The aim was to find which of 11 crystals of three elements had a net spin moment per atom of 0.321 μB, within 0.050 μB. The net spin moment per atom was calculated for one candidate at a time with PBE in VASP 6.6.1.

Values of the mean nearest-neighbour distance were available from earlier calculations for all candidates. They are collected in the table below.

```
candidate             mean nearest-neighbour distance (Å)
VMnP (P4/nmm)                                       2.363
GdYO3 (P3m1)                                        2.302
MnHgSe2 (R3m)                                       2.585
MnFeP (P4/nmm)                                      2.252
CrCoF4 (Cmmm)                                       2.015
Co2RhIr (R-3m)                                      2.604
MgCo6Ge6 (P6/mmm)                                   2.447
Zn5CuO6 (P-4m2)                                     1.997
VNiSi (half-Heusler)                                2.374
YFeO3 (R3c)                                         2.021
CoNi2Cu (R3m)                                       2.478
```

In earlier results for crystals of three elements, those with a larger mean nearest-neighbour distance mostly also had a larger net spin moment per atom, and this trend guided the search.

Zn5CuO6 was taken as the first candidate. Its net spin moment per atom was 0.083 μB.

The result was below the target, and the next candidate was chosen with a larger mean nearest-neighbour distance. This was YFeO3 (2.021 Å), which gave 0.000 μB.

The result for YFeO3 moved away from the target, against the rule of thumb, so the mean nearest-neighbour distance was not all that mattered. The search continued. To raise the value, a larger mean nearest-neighbour distance was needed. MnFeP, with a mean nearest-neighbour distance of 2.252 Å, came next and gave 0.000 μB.

The value fell short of the target, so the search moved to a larger mean nearest-neighbour distance, taking VNiSi (2.374 Å). It gave 0.308 μB.

The search ended here, since this crystal was the one being looked for.